The aim is a minimum direct gap of 3.39 eV for BaSrTiSnO6 (F-43m), within 0.01 eV. The biaxial strain in the (001) plane required is searched for with LDA in the unnamed code. No settings other than -4.5, -3, -1.5 and 0 % were considered in the runs.

The search is started at -1.5 %, which gives 3.31 eV. As the result is too low and its dependence on the setting is not yet known, -3 % is tried as a second point. It yields 3.35 eV. From the last two runs, a straight line suggests about -4.5 %. The closest setting available is -4.5 %, which yields 3.39 eV. The target is thus met within the tolerance after three runs.